We sought the biaxial strain in the (001) plane at which the Fermi velocity of Ti2CN (P4/mmm) reaches 5.693 ×10⁵ m/s, within 0.010 ×10⁵ m/s. The Fermi velocity was calculated with PBE in CP2K. Only 0, +1, +2 and +3 % are available as settings for the runs.

Starting at 0 %, we obtain 5.893 ×10⁵ m/s.

The first run, at one end of the range of settings, gave a value above the target. All remaining settings lay on one side of it. We therefore ran +1 % next, which gave 5.786 ×10⁵ m/s.

From a straight line through the last two results, the target lies at about +1.9 %. At +2 %, the closest setting, the value is 5.699 ×10⁵ m/s.

This is within the tolerance, and the search ends.